At what biaxial strain in the (001) plane does the band gap of SiGeN2O (Cm) come to 3.094 eV, give or take 0.030 eV? This search answers the question with PBE calculations run in VASP 6.6.1. Runs are available at -1.5, 0, +1.5 and +3 % and at no other settings.

A first calculation at 0 % returns 3.285 eV. Since the result is above the target and one run gives no direction, we add a run at +1.5 %, which yields 3.108 eV. This is within the tolerance, so the search is complete.